At which strain along [0001] under uniaxial stress does the bulk modulus of ScAl2N3 (P3m1) reach 172.35 GPa, within 0.70 GPa? Calculations with PBEsol in Quantum ESPRESSO answer this. Calculations are available only at 0, +1, +2 and +3 %.

The search begins at 0 %, giving 176.46 GPa. Since the first run, at an extreme setting, came out too high, only the settings on one side remain. Setting +2 % follows and gives 167.25 GPa. A straight line through the last two runs reaches the target at about +0.9 %. The nearest available setting, +1 %, gives 171.90 GPa. The target 172.35 GPa is met within the tolerance, which ends the search after three runs.